### A target substitution energy among lead-doped crystals

The question here is which of 12 lead-doped crystals has a substitution energy of 5.006 eV, within 0.070 eV. The substitution energy is calculated with PBE+D3(BJ) in the unnamed plane-wave code, one candidate at a time. Earlier calculations give the change in volume per atom for every candidate, as shown in the following table.

| candidate | crystal structure | defect | change in volume (%) |
|---|---|---|---|
| Ga3InSe2S2 | P3m1 | Pb-doped, cell of 32 atoms | 1.337 |
| SbI3 | R-3 | Pb-doped, −0.5% biaxial strain in the (0001) plane, cell of 32 atoms | -0.102 |
| BiSbTe2Se | P1 | Pb-doped, cell of 30 atoms | -0.483 |
| Al8Se7S | Cm | Pb-doped, cell of 32 atoms | 1.231 |
| InTe | P6_3/mmc | Pb-doped, cell of 32 atoms | 0.635 |
| Ga3InS4 | P3m1 | Pb-doped, cell of 32 atoms | 1.233 |
| GaIn3Te2Se2 | P3m1 | Pb-doped, cell of 32 atoms | 0.978 |
| LiTi3S6 | P-3m1 | Pb-doped, cell of 30 atoms | 3.788 |
| As2Te3 | C2/m | Pb-doped, cell of 30 atoms | 1.441 |
| GaInS2 | R3m | Pb-doped, cell of 28 atoms | 1.629 |
| Ga3InSe3S | P3m1 | Pb-doped, +2% biaxial strain in the (0001) plane, cell of 32 atoms | 0.773 |
| Ga2In2Se3S | P3m1 | Pb-doped, +1% biaxial strain in the (0001) plane, cell of 32 atoms | 0.856 |

In earlier results for lead-doped crystals, the substitution energy was mostly higher when the change in volume per atom was larger. The next candidate is chosen with this in mind.

1. Starting with Pb-doped GaInS2, we obtain 1.622 eV.
2. The value lies below the target. The next candidate, Pb-doped LiTi3S6, has a larger change in volume per atom of 3.788 % and yields 4.968 eV.

This is the crystal we were looking for, and the search ends here.